# The volume per atom of Ga3InCu4O8 (P-3m1) as a function of biaxial strain in the (0001) plane

We searched for the biaxial strain in the (0001) plane that brought the volume per atom of Ga3InCu4O8 (P-3m1) to 12.71 Å³, to within 0.06 Å³, using PBE calculations in VASP 6.6.1. Only a fixed set of settings was available for the simulations: -3, -1.5, 0, +1.5 and +3 %.

Starting at 0 %, the calculation returned 12.13 Å³. The value so far was too low. Since stretching a crystal usually gives it more volume, the next run used +1.5 %, which gave 12.41 Å³.

A linear estimate from the last two runs put the target near +3.1 %, so the run was made at +3 %, the closest setting available. It gave 12.69 Å³. This result fell within the tolerance, so no further runs were needed. In all, the search took three runs.